Which of 9 films that contain beryllium has an ionisation energy of 6.372 eV, within 0.070 eV? To answer this, we calculate the ionisation energy of one candidate after another with PBEsol in the unnamed code. The band gap of each candidate is known from earlier calculations and is listed in the following table.

\begin{tabular}{lrrr}
\hline
candidate & crystal structure & film & band gap (eV) \\
\hline
BeCdHgSe3(11-20) & P3m1 & 4.1 Å & 2.0 \\
BeO(101) & P4\_2/mnm & 9.3 Å & 5.6 \\
Na2Be2O3(001) & P2\_1/c & 7.4 Å & 3.0 \\
Be5Sn5Sb4P6(110) & – & 10 Å, Sb at the surface & 0.4 \\
Be4CdSe2S3(11-20) & R3m & 3.6 Å & 3.2 \\
BeAg2SnSe4(100) & I-4 & 8.8 Å & 0.8 \\
ZnBeTe2(110) & I-42d & 10.3 Å & 1.7 \\
MgBe2As2(11-20) & P-3m1 & 15.1 Å & 0.6 \\
MgZnBeP2(11-20) & – & 8 Å, Be at the surface & 1.2 \\
\hline
\end{tabular}

Since earlier results for films that contain beryllium show that a larger band gap mostly accompanies a higher ionisation energy, we let the band gap guide the choice. Starting with ZnBeTe2(110), we obtain 5.233 eV. As the result is too low, we proceed to Be4CdSe2S3(11-20), whose band gap of 3.2 eV is larger. The calculation gives 6.359 eV. The result matches the target of 6.372 eV within the tolerance, so this is the crystal we were looking for.